# Volume per atom of AlGa7Sb8 (Pmm2) as a function of biaxial strain in the (001) plane

Calculations with LDA in CP2K 2026.2 are used to find the biaxial strain in the (001) plane at which AlGa7Sb8 (Pmm2) attains a volume per atom of 27.1 Å³, to within 0.1 Å³. Calculations are available only at the settings -2.4, -1.6, -0.8 and 0 %.

The opening run is made at 0 % and gives 27.9 Å³. It is known that stretching a crystal usually gives it more volume. As the result so far is too high, the search moves to -0.8 %, where the value is 27.6 Å³.

A straight line through the last two runs reaches the target at about -2.13 %. The nearest available setting is -2.4 %, which gives 27.1 Å³. With the result inside the tolerance, the search is complete after three runs.